### Finding the pressure that gives BAsO4 (I-4) a desired density

Suppose we need the density of BAsO4 (I-4) to be 3.728 g/cm³, within 0.030 g/cm³. Calculations with PET-OMat-S in UPET tell us which pressure achieves this. Calculations are available only at the following settings: 0, 3, 6 and 9 GPa.

The first run, at 6 GPa, gives 3.790 g/cm³. With the result too high, we can rely on a simple physical fact: pressure raises the density. The setting that this suggests next is 3 GPa, and it gives 3.630 g/cm³. Between 3 GPa and 6 GPa the result passes through 3.728 g/cm³, but no available setting lies close enough to it. The best we can offer is 6 GPa, which gives 3.790 g/cm³. If the results change linearly between the two settings, the target would be met at about 4.8 GPa.